For Si2Ge (C2/c), the thickness of a hydrogen-capped film with (001) faces is sought at which the ionisation energy equals 4.41 eV to within 0.01 eV. The runs use BLYP in VASP 6.6.1. All structures used here had first been relaxed with PBE. Calculations can be done at 6.5, 9.7, 12.9 and 16.2 Å and at no other setting.

A first calculation at 16.2 Å yields 4.29 eV. A value that is too low at the outermost setting leaves a single direction open. The search therefore continues with 12.9 Å and obtains 4.33 eV.

Since the last step fell short, the next run goes further, to 9.7 Å, and gives 4.41 eV. This agrees with 4.41 eV to within the tolerance, and the search is complete.